Goal: among 11 crystals of space group R-3m, one with a band gap of 0.610 eV, within 0.100 eV. The band gap is calculated per candidate with HSEsol in VASP. The geometries used here come from earlier relaxations with PBEsol.

The following table gives the known mean atomic mass for each candidate.

```
candidate   mean atomic mass (u)
LiHF2                         11
BaHgTe2                      148
Ba2AuClO2                     90
Pb2SeS                       131
AgBiSe2                      119
Ba2CuClO2                     68
Ca2SbI                        82
Al3GaAg4O8                    44
Sc3AlN4                       27
Si2Ge3                        55
GaP                           50
```

Within crystals of space group R-3m, earlier results show that the band gap is mostly smaller when the mean atomic mass is higher. Candidates are chosen with this in mind.

1. The first candidate is Ba2CuClO2. Its band gap comes out as 3.866 eV.
2. Since the value is above the target, the next choice is AgBiSe2, whose mean atomic mass is higher at 119 u. The result is 0.582 eV.

The search ends with this crystal, which meets the target after two runs.